# Search among crystals of space group Fm-3m for a crystal with a specified elastic constant C12

We searched 10 crystals of space group Fm-3m for a crystal whose elastic constant C12 equals 105.6 GPa to within 4.0 GPa, calculating one candidate at a time with r2SCAN in VASP.

Previously calculated values of the mean nearest-neighbour distance for the candidates are summarised below.

```
candidate  mean nearest-neighbour distance (Å)
Ba2AlOsS6                                 2.57
Sr2FeRuO6                                 2.12
Rb2PtCl6                                  2.60
Cs2PtCl6                                  2.63
Cs2HfI6                                   3.14
Ba2NiWO6                                  2.14
Sr6BiSbN2                                 2.82
HfVF6                                     2.00
Ba2HfTiO6                                 2.18
K2PtCl6                                   2.58
```

Earlier results for crystals of space group Fm-3m showed that those with a larger mean nearest-neighbour distance mostly had a lower elastic constant C12. This guided the choice of candidates.

The first candidate was Ba2NiWO6, for which the elastic constant C12 came out as 113.1 GPa. The value was above the target. A crystal with a larger mean nearest-neighbour distance, Ba2HfTiO6 at 2.18 Å, was calculated next and yielded 103.8 GPa. This crystal met the requirement, and the search ended after two runs.